This section follows a search among 13 films that contain nitrogen for an ionisation energy of 4.72 eV, within 0.10 eV, in which the candidates are calculated one at a time with PBEsol in SIESTA 5.4.2. The crystal structures used here had been relaxed beforehand with PBE. As a starting point, the following table lists the band gap for each candidate, as known from earlier calculations.

<table>
<tr><th>candidate</th><th>crystal structure</th><th>film</th><th>band gap (eV)</th></tr>
<tr><td>BN(11-20)</td><td>wurtzite</td><td>8.9 Å</td><td>3.769</td></tr>
<tr><td>Al2Ga3SbN6(100)</td><td>–</td><td>10 Å, Sb at the surface</td><td>2.204</td></tr>
<tr><td>Lu2YN3(010)</td><td>Immm</td><td>4.8 Å</td><td>0.388</td></tr>
<tr><td>YSc2N3(010)</td><td>Immm</td><td>4.7 Å</td><td>0.431</td></tr>
<tr><td>AlBN2(010)</td><td>Cm</td><td>8.2 Å</td><td>2.061</td></tr>
<tr><td>Sc2AlN3(10-10)</td><td>–</td><td>8 Å, Sc at the surface</td><td>0.717</td></tr>
<tr><td>ZnSiN2(11-20)</td><td>P3m1</td><td>13.8 Å</td><td>0.906</td></tr>
<tr><td>AlGaAsN(11-20)</td><td>R3m</td><td>3.5 Å</td><td>2.176</td></tr>
<tr><td>GaN(110)</td><td>zinc blende</td><td>4.8 Å</td><td>1.228</td></tr>
<tr><td>Sc2AlInN4(010)</td><td>C2/m</td><td>7.9 Å</td><td>0.628</td></tr>
<tr><td>MgZrN2(11-20)</td><td>R-3m</td><td>8.0 Å</td><td>0.732</td></tr>
<tr><td>ZnSnN2(11-20)</td><td>R3m</td><td>5.1 Å</td><td>0.207</td></tr>
<tr><td>YAl2InN4(11-20)</td><td>P3m1</td><td>5.1 Å</td><td>0.807</td></tr>
</table>

For films that contain nitrogen, earlier results suggest a simple guide: a larger band gap usually comes with a higher ionisation energy. The choice of candidates follows this rule. Taking Lu2YN3(010) as the first candidate, we obtain an ionisation energy of 2.70 eV. The value is below the target, and the next candidate is therefore AlGaAsN(11-20), whose band gap of 2.176 eV is larger. Its result is 5.43 eV. On a linear estimate from the last two results, the target corresponds to a band gap of roughly 1.711 eV. The closest remaining candidate is AlBN2(010), at 2.061 eV, which yields 4.78 eV. The value lies within the tolerance, so this is the crystal the search was meant to find.